This entry searches 14 crystals that contain zinc for one with a Young's modulus of 55 GPa, within 2 GPa. Each candidate is calculated in turn with Stillinger-Weber in LAMMPS 22 Jul 2025. The volume per atom of each candidate comes from earlier calculations and is collected in the following table.

| candidate | structure | volume per atom (Å³) |
|---|---|---|
| ZnCd3Se2S2 | Pmm2 | 24.9 |
| ZnCd3SeS3 | Ima2 | 24.3 |
| Zn5TeSe3S | Imm2 | 23.4 |
| Zn4Te3Se | Pmm2 | 26.9 |
| Zn2Cd3TeSe4 | Cm | 26.8 |
| Zn4Cd4Te5S3 | P3m1 | 27.3 |
| Zn5HgTe5S | P3m1 | 27.5 |
| ZnHg4Te4Se | R3m | 31.4 |
| Zn7Se6S | Imm2 | 22.4 |
| Zn4Te2SeS | C2 | 24.9 |
| Zn3Cd2HgSe6 | P3m1 | 25.1 |
| ZnCd3Hg4Te8 | Cm | 33.1 |
| ZnCd2HgSe2S2 | Aem2 | 25.0 |
| Zn4TeSe2S | Aem2 | 23.5 |

For crystals that contain zinc, earlier results point to a simple pattern: the volume per atom and the Young's modulus tend to move in opposite directions. A larger volume per atom mostly means a lower Young's modulus, and the choice follows from that. First up is Zn5TeSe3S, with a result of 83 GPa. Too high. Moving to a larger volume per atom, the next choice is Zn5HgTe5S (27.5 Å³), which yields 56 GPa. This is the crystal that was being looked for, so the search ends here.